**Search over biaxial strain in its plane for a target minimum direct gap in Ga2SeS (single layer)**

For Ga2SeS (single layer), we searched for the biaxial strain in its plane at which the minimum direct gap equals 3.05 eV to within 0.01 eV, using r2SCAN as implemented in VASP 6.6.1. The geometries entering these calculations come from a prior relaxation with LDA. Runs could be performed only at -1, -0.5, 0, +0.5 and +1 %.

A first run at 0 % gives 3.15 eV. This lies above the target. To learn in which direction the value changes, a second run was made at +1 %, giving 2.92 eV. Fitting a straight line to the last two points gives an estimate of about +0.43 %. The next run is at the nearest available setting, +0.5 %, and gives 3.05 eV. This is within the tolerance, so the search is complete.

Each run mentioned in the text appears in the table below, arranged in the order of calculation.

| strain (%) | minimum direct gap (eV) |
|---|---|
| 0 | 3.15 |
| 1 | 2.92 |
| 0.5 | 3.05 |